A target band gap among crystals that contain sulfur

The question is which of 11 crystals that contain sulfur has a band gap of 1.887 eV, within 0.050 eV. I calculated the band gap with G0W0@LDA in ABINIT 10.8.3, one candidate at a time. Structural relaxation was done separately, with PBE+D3(BJ), before any of these values were calculated.

For each candidate, the mean atomic mass is already available:

```
candidate,structure,mean atomic mass (u)
In2S3,P-3m1,65.2
TiSnS4,P-3m1,49.1
GeS2,P4_2/nmc,45.6
GaInS2,R3m,62.2
ZrHfS4,P-3m1,66.3
HfSnSe3S,P3m1,94.4
ZrPtS4,P3m1,69.1
SnSeS,P3m1,76.6
SnS2,P6_3mc,60.9
WMoTe2S2,P3m1,99.9
SiS2,Ibam,30.7
```

Among crystals that contain sulfur, the earlier data show mean atomic mass and band gap mostly moving in opposite directions: a higher mean atomic mass usually means a smaller band gap. The choice of candidates follows that.

Starting with ZrHfS4, the calculated band gap is 1.609 eV. Too low means going to a lower mean atomic mass. For SnS2 (mean atomic mass 60.9 u) the result is 1.903 eV. It's within the tolerance, so this is the one. Total: two runs.